This search looks for the biaxial strain in the (010) plane that brings the density of ZrHf2TiO8 (Cm) to 6.769 g/cm³ within 0.010 g/cm³, using VASP with PBEsol. You can choose from -3, -2, -1 and 0 %. Other settings cannot be run.

The first run, at 0 %, gives 6.500 g/cm³. So far the value is too low, and stretching a crystal usually lowers its density. That points to −2 % as the next setting, and it gives 6.671 g/cm³. A linear estimate from the last two runs suggests −3.1 %. The nearest setting on offer is −3 %, and it gives 6.762 g/cm³. That is close enough to 6.769 g/cm³, and the search ends after three runs.